# In2O3 (R-3c): biaxial strain in the (0001) plane required for a target maximum zone-centre phonon frequency without LO shift

Calculations with PBEsol in VASP 6.6.1 serve to find the biaxial strain in the (0001) plane at which the maximum zone-centre phonon frequency without LO shift of In2O3 (R-3c) equals 606.8 cm⁻¹ within 1.0 cm⁻¹. Runs could be performed at -2.4, -1.6, -0.8 and 0 % and at no other settings.

The initial run at 0 % yields 588.9 cm⁻¹. The first run, at the extreme end of the available settings, gives a value below the target, so only the settings on one side remain. The next is -0.8 %, which gives 598.5 cm⁻¹. By a linear estimate from the last two runs, the target lies at about -1.49 %. The nearest setting, -1.6 %, yields 607.4 cm⁻¹. This lies within the tolerance, and the search ends after three runs.